Sb2S3 (single layer): biaxial strain in its plane required for a specified film height

Target: a film height of 6.484 Å for Sb2S3 (single layer), within 0.006 Å. Setting varied: biaxial strain in its plane. Each run is calculated with SCAN in GPAW 26.7.0. The workflow accepts -1, -0.5, 0, +0.5 and +1 % as settings and no others.

A first calculation at 0 % gives 6.512 Å. Too high, but a single run cannot show which way to move. The second run, at -1 %, yields 6.577 Å. Drawing a straight line through the last two results puts the target near +0.43 %. The next run uses +0.5 % and gives 6.480 Å. With this result inside the tolerance, the workflow finishes after three runs.

For reference, the runs described above appear below in the order of execution.

| strain (%) | height (Å) |
|---|---|
| 0 | 6.512 |
| -1 | 6.577 |
| 0.5 | 6.480 |